Calculations with CHGNet 0.3.0 in the chgnet package were run to find the strain along [001] under uniaxial stress that brings the maximum zone-centre phonon frequency without LO shift of SrCaO4 (I422) to 802.30 cm⁻¹, within 1.00 cm⁻¹. For this search, the permitted settings are -1.5, 0, +1.5 and +3 % and no others.

Starting at 0 %, the calculation yields 810.31 cm⁻¹. Too high so far. A single run cannot show the direction, so the next run is at +1.5 %, which gives 817.67 cm⁻¹. The last two runs, joined by a straight line, point to about -1.6 %. Taking the nearest setting, -1.5 %, gives 802.89 cm⁻¹. This lies within the tolerance, and the search ends here.